The task is to find a crystal with a shear modulus of 20 GPa, within 3 GPa, among 11 crystals of space group Pm-3m. The shear modulus of each candidate is computed separately with PET-MAD-S 1.6 in UPET 0.3.1. From earlier calculations, the candidates have the following mean nearest-neighbour distance:

| candidate | mean nearest-neighbour distance (Å) |
|---|---|
| Mg3BiH3 | 2.668 |
| In4CN3 | 2.344 |
| MgHf3N4 | 2.243 |
| S | 2.570 |
| La3AlN | 2.745 |
| V4N3O | 2.059 |
| Lu4Sb3P | 2.956 |
| GeSn3Te4 | 3.148 |
| Zn3SnTe4 | 2.950 |
| CdPb3S4 | 2.936 |
| Y3CuN | 2.564 |

For crystals of space group Pm-3m, earlier results indicate that the shear modulus is mostly lower where the mean nearest-neighbour distance is larger. The choice of candidates follows this trend. The first run concerns In4CN3 and gives 90 GPa. This result is too high. A crystal with a larger mean nearest-neighbour distance is tried next. That is CdPb3S4, with a mean nearest-neighbour distance of 2.936 Å. It gives 29 GPa. From the last two results, a linear estimate gives a mean nearest-neighbour distance of roughly 3.023 Å. Among the candidates left, Lu4Sb3P is nearest with 2.956 Å. The result is 56 GPa. Contrary to the expected trend, Lu4Sb3P lies further from the target. The mean nearest-neighbour distance alone does not decide the outcome, and we proceed. We were above the target. Following the rule of thumb, we tried GeSn3Te4, whose mean nearest-neighbour distance of 3.148 Å is larger. The result was 22 GPa. Since this agrees with the target 20 GPa, the crystal sought has been found.